Using PBEsol in the unnamed plane-wave code, the phonon-limited resistivity at 300 K of ScAs (rock salt) is calculated at several values of the biaxial strain in the (001) plane until it comes to 15.1 μΩ cm, within 0.2 μΩ cm. The available settings are -2, -1, 0, +1 and +2 %. Runs at other values are not possible.

At 0 % the result is 14.1 μΩ cm. The value is below the target. With a single point the direction is not yet known, so we try -1 % next and get 13.3 μΩ cm. From the last two results, a straight line meets the target at roughly +1.3 %. The run at +1 %, the closest available, gives 15.2 μΩ cm. The result falls within the tolerance. No further runs are needed.